For Ca3CdO4 (Cmmm), I want the strain along [100] under uniaxial stress that puts the volume per atom at 13.35 Å³, within 0.01 Å³. The runs use PBEsol in VASP. I could only run the calculations at -1.5, -1, -0.5 and 0 %.

I start at 0 %, which gives 13.42 Å³. The last result was too high. Since stretching a crystal usually gives it more volume, the target lies toward −1 %, and that run gave 13.35 Å³. This falls within the tolerance, so I ended the search.